## Selecting from crystals of three elements by their mean nearest-neighbour distances

Among 12 crystals of three elements, the task is to identify a crystal whose mean nearest-neighbour distance equals 2.475 Å within 0.030 Å. Each candidate in turn is calculated with SevenNet-l3i5 in SevenNet. For all candidates the mean atomic mass is available in advance, as shown below.

| candidate | structure | mean atomic mass (u) |
|---|---|---|
| ZrHf3O8 | P-42m | 62.89 |
| Mg2SeS | P3m1 | 39.91 |
| HfGeO4 | Pc | 52.52 |
| ZnCdO2 | I4_1/amd | 52.45 |
| Mg2Zn3O5 | R3m | 32.47 |
| InAgS2 | P-4m2 | 71.70 |
| LiAsO3 | R-3 | 25.97 |
| TiGeO4 | I-4 | 30.75 |
| TaIn6Mo | P4/mmm | 120.73 |
| Fe2Co3Ni3 | P4mm | 58.07 |
| MgGeP2 | Pna2_1 | 39.72 |
| GaSbTe3 | Cc | 114.86 |

The choice was guided by a trend seen in earlier results for crystals of three elements, namely that a higher mean atomic mass mostly comes with a larger mean nearest-neighbour distance.

The first calculation is made for GaSbTe3 and gives 2.705 Å. As this is above the target, the next candidate is InAgS2, whose mean atomic mass of 71.70 u is lower. Its calculation yields 2.529 Å. A linear estimate from the two most recent results places the target near a mean atomic mass of 58.46 u. Among the crystals left, Fe2Co3Ni3, with 58.07 u, is closest and yields 2.461 Å. This value meets the target within the tolerance, so this crystal is the one being looked for.